At what strain along [110] under uniaxial stress is the minimum direct gap of BaSnO3 (cubic perovskite) equal to 1.333 eV, within 0.004 eV? We answer with PBEsol runs in VASP 6.6.1. We may compute the crystal at -1.5, -0.75, 0, +0.75 and +1.5 % and at no other setting.

A first run at 0 % yields 1.318 eV. The value is below the target, but one point gives no direction. A second run at +0.75 % gives 1.241 eV. That went the wrong way, so the next setting is -1.5 %, across from the earlier runs. It yields 1.343 eV. The target lies between the results at -1.5 % and 0 %, so -0.75 %, between the two, comes next. It gives 1.333 eV. Close enough to 1.333 eV, within the tolerance. Done.